We want the strain along [001] under uniaxial stress that brings the mean nearest-neighbour distance of TiPdSi2 (Pmn2_1) to 2.530 Å, with a tolerance of 0.001 Å. To find it, we run calculations with PET-MAD-S 1.6 in UPET 0.3.1 at several settings. For this exercise, a calculation can be done at -1, -0.5, 0, +0.5 and +1 %, but not in between or beyond these values.

The first run, at 0 %, gives 2.535 Å. Since the result is too high and one point says nothing about the trend, we also try -1 %. This gives 2.540 Å. From the last two results, a straight line suggests about +1.00 %. So we try +1 %, the nearest available setting. The result is 2.530 Å. That is close enough to the target of 2.530 Å, and we can stop.